The pressure of In (fcc) is to be brought to -4.2 GPa, within 0.3 GPa. The required volume per atom is found by runs with LDA, done in VASP 6.6.1. Calculations can be carried out at 22.601, 23.583, 24.638, 26.686 and 27.497 Å³, and at no other settings.

At 23.583 Å³, a first value of 2.5 GPa is obtained. 24.638 Å³ is chosen next. The reason is that the current value is too high and a smaller volume means a higher pressure. The run at 24.638 Å³ gives 0.0 GPa. A straight line through the last two runs reaches the target at about 26.41 Å³. The nearest available setting is 26.686 Å³. It gives -3.3 GPa. By a linear estimate, about 27.24 Å³ is needed. This is rounded to 27.497 Å³. There, -4.1 GPa is obtained. With this, the tolerance is met after four runs. No further runs are made.